Finding a crystal with a target transverse speed of sound among crystals that contain aluminium

The task is to find, among 12 crystals that contain aluminium, a crystal with a transverse speed of sound of 2.204 km/s within 0.070 km/s. We calculate one candidate after another with SevenNet-0+D3(BJ), using SevenNet 0.13.0.

The following table shows the mean nearest-neighbour distance of the candidates, which earlier calculations provide.

```
candidate     structure  mean nearest-neighbour distance (Å)
AlGa3In2N6         P31m                                1.956
Na3AlSiSe          Ima2                                2.730
Al4GaSb2P3          R3m                                2.423
Sc3AlIn2N6         C2/m                                2.180
Al2AsP              R3m                                2.379
AlGa2InSbAs3        R3m                                2.513
Al5As4P             R3m                                2.421
Al2InP3            Imm2                                2.385
ScAlInN3           P3m1                                2.173
Al2Ga2SbAs3         R3m                                2.466
AlGaS3               Cm                                2.295
La2AlGaO6           R-3                                2.022
```

Earlier results for crystals that contain aluminium show that those with a larger mean nearest-neighbour distance mostly have a lower transverse speed of sound. I use this to guide the choice.

For the first candidate, Al5As4P, we obtain 3.144 km/s.

To bring the result down, we look for a crystal with a larger mean nearest-neighbour distance. Na3AlSiSe, at 2.730 Å, gives 2.038 km/s.

Because the result is too low, we move to a smaller mean nearest-neighbour distance and choose AlGa2InSbAs3 (2.513 Å). Its result is 1.895 km/s.

Instead of approaching the target, the result for AlGa2InSbAs3 moves away from it. So the mean nearest-neighbour distance is only part of the picture, and we carry on. With the result below the target, we turn to a smaller mean nearest-neighbour distance. The candidate Al4GaSb2P3 has a mean nearest-neighbour distance of 2.423 Å and gives 2.457 km/s.

Drawing a straight line through the last two points, we find the target at a mean nearest-neighbour distance of roughly 2.464 Å. We choose Al2Ga2SbAs3, whose mean nearest-neighbour distance of 2.466 Å lies closest, and obtain 2.214 km/s.

This matches 2.204 km/s within the tolerance, so the search ends here after five runs.